Which of 12 crystals of space group P-43m that contain nitrogen has a bulk modulus of 148.3 GPa, within 7.0 GPa? I calculate the bulk modulus candidate by candidate with PET-OMAD-S in UPET. Earlier calculations give the following mean nearest-neighbour distance for the candidates.

```
candidate  mean nearest-neighbour distance (Å)
Mg4SnN4                                 2.0899
GaB3N4                                  1.6468
Al4P3N                                  2.1207
Y3GaN4                                  2.1162
ScB3N4                                  1.6890
In4PN3                                  2.2330
Sc3GaN4                                 2.0301
B4PN3                                   1.6631
Li4Zn4PN3                               2.1779
B4AsN3                                  1.6890
InB3N4                                  1.7054
In3BN4                                  1.8242
```

For crystals of space group P-43m that contain nitrogen, earlier results show the mean nearest-neighbour distance and the bulk modulus mostly moving in opposite directions: a larger mean nearest-neighbour distance, a lower bulk modulus. I choose the candidates with this in mind.

I start with In3BN4. Its bulk modulus comes out as 170.4 GPa.

With the result above the target, I go to a larger mean nearest-neighbour distance and calculate Mg4SnN4 (2.0899 Å). It gives 116.3 GPa.

The last value is too low. I continue with Sc3GaN4, whose mean nearest-neighbour distance of 2.0301 Å is smaller, and get 148.6 GPa.

The result is close enough to 148.3 GPa, so this crystal is my answer.